**In search of the right biaxial strain in the (100) plane: the in-plane stress of Si4SnC5 (I-4m2)**

At which biaxial strain in the (100) plane does the in-plane stress of Si4SnC5 (I-4m2) come to −4.034 GPa, within 0.700 GPa? I tried to answer this with PBE calculations in VASP. Only the following settings could be computed: -1.5, -0.75, +0.75 and +1.5 %.

I started at +0.75 % and got 3.481 GPa.

So far the value was too high. It is well established that more stretching needs more tensile stress, so the next setting to try was −0.75 %, and it gave −3.688 GPa.

That is close enough to the target of −4.034 GPa, so the search ends after two runs.